# Screening crystals that contain potassium for a given Young's modulus

Among 9 crystals that contain potassium, the search looks for a Young's modulus of 14.0 GPa, allowing 2.0 GPa. Each candidate is calculated separately with PBE in VASP 6.6.1. Previous calculations provide the following volume per atom for the candidates.

```
candidate         structure  volume per atom (Å³)
KNa3F4                Pm-3m                  15.2
KLaHf2O6              Fm-3m                  14.1
KNaSe          half-Heusler                  33.1
KCl               rock salt                  32.5
KNaLi2Se2              P4mm                  23.0
KPbCl3     cubic perovskite                  36.9
K2ReI6                Fm-3m                  42.4
K4Ag2AsP               Amm2                  30.0
Cs3KSe6                  Cm                  38.9
```

The search is guided by earlier results for crystals that contain potassium, in which a larger volume per atom mostly came with a lower Young's modulus. For KNaSe, the first candidate, the Young's modulus is 18.5 GPa. Too high. A crystal with a larger volume per atom is chosen, Cs3KSe6 (38.9 Å³), and gives 14.0 GPa. This crystal is the one sought, and the search stops after two runs.